### Search over pressure for a target lattice parameter c in AlGaBN3 (P3m1)

At which pressure does the lattice parameter c of AlGaBN3 (P3m1) come to 14.617 Å, within 0.004 Å? The question was answered with PBE calculations carried out in VASP 6.6.1. Runs are available at 0, 1.5, 3 and 4.5 GPa and at no other settings, which means the setting in question can only be one of these.

The initial run is made at 0 GPa and gives 14.667 Å.

It is known that pressure usually shortens the lattice parameters. With the current value too high, this pointed the search toward 3 GPa, and the run there gave 14.615 Å. That is close enough to 14.617 Å to fall within the tolerance, and no further runs were needed.